Question: at which share of Ru replaced by Ir does the maximum atomic spin moment of Fe2NiRu (P4/mmm) reach 2.67 μB, within 0.02 μB? Answered by calculations with PBEsol in VASP 6.6.1. Available settings for the runs: 0, 33.3, 66.7 and 100 %. No other values can be run.

The first calculation, at 66.7 %, yields 2.39 μB. Result too low, direction unknown from one point. Run at 100 % gives 2.68 μB. The target was 2.67 μB, and this result is within tolerance. Done. By interpolation between the runs, the exact value 2.67 μB corresponds to about 98.9 %.